Calculations with PET-MAD-S 1.6 in UPET were used to establish at which biaxial strain in the (001) plane the mean nearest-neighbour distance of Hf2S3O (P2_1) comes to 2.274 Å, with a tolerance of 0.001 Å. Only the settings -2.4, -1.2, 0, +1.2 and +2.4 % can be used for the runs.

The search was started at 0 %, where a value of 2.285 Å was obtained.

Because stretching a crystal usually moves its atoms apart, a result that is too high indicates on which side the next setting lies. −2.4 % was therefore run, giving 2.274 Å. This is within the tolerance of the target, and the search was ended after two runs.